### The number of layers at which MoSeS (Pnma) attains a specified ionisation energy

The aim is to find the number of layers at which MoSeS (Pnma) attains an ionisation energy of 5.47 eV (tolerance 0.02 eV). Calculations with r2SCAN+D3(BJ)-ATM in the unnamed plane-wave code are used to answer this. The admissible settings are limited to 1, 2, 3 and 4 layers.

The run at 3 layers returns 5.36 eV. The value falls short of the target, and one run alone does not indicate the direction of change. A second run at 4 layers yields 5.34 eV.

The change moved away from the target. The next run is therefore made on the opposite side, at 2 layers, and yields 5.47 eV. With this result inside the tolerance, the search stops.

For reference, every run from the preceding account is given below in the sequence in which it was made.

<table>
<tr><th>layers</th><th>ionisation energy (eV)</th></tr>
<tr><td>3</td><td>5.36</td></tr>
<tr><td>4</td><td>5.34</td></tr>
<tr><td>2</td><td>5.47</td></tr>
</table>